Adjusting share of Hf replaced by Ti to reach a target mean nearest-neighbour distance in HfS2 (CdI2 type)

Using rev-vdW-DF2 in CP2K, runs on HfS2 (CdI2 type) are made at several values of share of Hf replaced by Ti until the mean nearest-neighbour distance comes to 2.456 Å, within 0.006 Å. Calculations could be carried out only at the following settings: 0, 25, 50, 75 and 100 %.

Starting at 0 %, the calculation yielded 2.535 Å. Because the first run was made at the extreme setting and its result was too high, the search can proceed in one direction only. The run at 25 % followed and gave 2.482 Å. The change was in the right direction but insufficient, so the setting was moved further, to 50 %. It gave 2.454 Å. The target is thus met within the tolerance, and the search concludes.

The table below records each of these runs in the sequence in which it was performed.

| share replaced (%) | mean nearest-neighbour distance (Å) |
|---|---|
| 0 | 2.535 |
| 25 | 2.482 |
| 50 | 2.454 |